Calculations with PBEsol, carried out in SIESTA, are used to find the biaxial strain in the (010) plane at which La5YO9 (Cm) has an effective electron mass of 1.375 mₑ, to within 0.007 mₑ. At settings other than -3.6, -2.4, -1.2 and 0 %, no runs could be done.

At -3.6 %, the first calculation yields 1.240 mₑ. The first run was made at one end of the available range of settings, and its value was too low. Only settings on one side therefore remain, and the next run, at -2.4 %, gives 1.342 mₑ. Since the result moved toward the target without reaching it, the next run is made further on, at -1.2 %. It yields 1.377 mₑ. Since this value satisfies the tolerance, the search terminates after three runs.